Among 12 crystals that contain tin, I looked for one with a transverse speed of sound of 1.23 km/s, within 0.10 km/s, calculating one at a time with PET-OMAD-S+D3(BJ) in UPET.

Each candidate's mean atomic mass was known in advance:

```
candidate          structure  mean atomic mass (u)
Zn2GeSnN4                 Pc                  47.3
BaSnO3      cubic perovskite                  60.8
Mg4Si3SnN8              P3m1                  25.8
Si7SnC8                  R3m                  25.7
GeSn5C6                 P31m                  61.5
Mg2SiSnN4                I-4                  31.4
SiGe4SnN8                 Pm                  39.2
Si4SnC5                  R3m                  29.1
Ba2TiSnO6              Fm-3m                  53.7
Si7SnC8                   Pm                  25.7
Cs2SnPbI6             Pmc2_1                 135.3
Mg4SiSn3N8              P3m1                  37.1
```

The guide here was a trend from earlier results for crystals that contain tin, in which a higher mean atomic mass mostly comes with a lower transverse speed of sound.

BaSnO3 came first and gave 3.71 km/s.

Too high, so I picked Cs2SnPbI6, whose mean atomic mass of 135.3 u is higher. Its result was 1.17 km/s.

That puts it within the tolerance, so I stopped the search with this crystal.